## Volume per atom among crystals that contain platinum

Among 10 crystals that contain platinum, one with a volume per atom of 14.68 Å³, within 0.10 Å³, was sought. Candidates were calculated one after another with LAK, using VASP. The candidates are listed below with their known mean atomic mass.

```
candidate,structure,mean atomic mass (u)
Al4Ni3Pt,Cmmm,60
TiPtSi2,Pmmm,75
NbPtMo2,P4/mmm,120
Al3NiPtRh,P3m1,73
PtRu,P4/mmm,148
Cs2PtCl6,Fm-3m,75
NbCu2Pt,P4/mmm,104
NiPd2PtGe2,P-4m2,102
AlPt,P2_13,111
Cu3Pt,Cu3Au type,96
```

For crystals that contain platinum, earlier results indicated that the volume per atom was mostly larger where the mean atomic mass was higher. This rule guided the search.

PtRu was calculated first. Its volume per atom was 14.97 Å³. Since the value exceeded the target, the next candidate was NbPtMo2, with a lower mean atomic mass of 120 u. Its result was 16.64 Å³. Contrary to the rule of thumb, NbPtMo2 gave a value further from the target. The mean atomic mass alone did not decide the outcome. To bring the value down, AlPt was calculated next, its mean atomic mass being 111 u and thus lower. The result was 14.74 Å³. This crystal matched the target of 14.68 Å³, and the search was ended after three runs.